The aim was to find, among 10 crystals that contain nitrogen, a crystal whose effective hole mass is 0.24 mₑ to within 0.06 mₑ. Each candidate was calculated separately using optB88-vdW in CP2K. The crystal structures had been relaxed with r2SCAN before these calculations.

Earlier calculations provide the minimum direct gap for every candidate, as shown in the following table.

| candidate | minimum direct gap (eV) |
|---|---|
| YAlGa2N4 (I-4) | 2.525 |
| NaCNO (R3m) | 4.616 |
| Sc5InN6 (C2/m) | 0.602 |
| Sc4InN5 (I4/m) | 1.492 |
| Al2GaIn3N6 (P3m1) | 0.317 |
| Si4GeSnN8 (Pm) | 3.142 |
| ScGaIn4N6 (Cm) | 0.902 |
| GaIn4BN6 (Cm) | 0.606 |
| AlGaIn4N6 (Cm) | 0.645 |
| AlGa4N5 (R3m) | 2.054 |

Among crystals that contain nitrogen, a larger minimum direct gap has generally gone together with a larger effective hole mass in earlier results. The selection here is guided accordingly. Starting with Si4GeSnN8, the result is 1.29 mₑ. Since the result is above the target, I chose a crystal with a smaller minimum direct gap, namely Sc4InN5 (1.492 eV), which gave 0.45 mₑ. Draw a straight line through the last two points. It reaches the target at a minimum direct gap of roughly 1.079 eV. ScGaIn4N6, at 0.902 eV, is the closest match left. It gives 0.39 mₑ. That is too high, so the next candidate should have a smaller minimum direct gap: GaIn4BN6, at 0.606 eV. It gave 0.24 mₑ. That matches the target of 0.24 mₑ, so this crystal is the one looked for.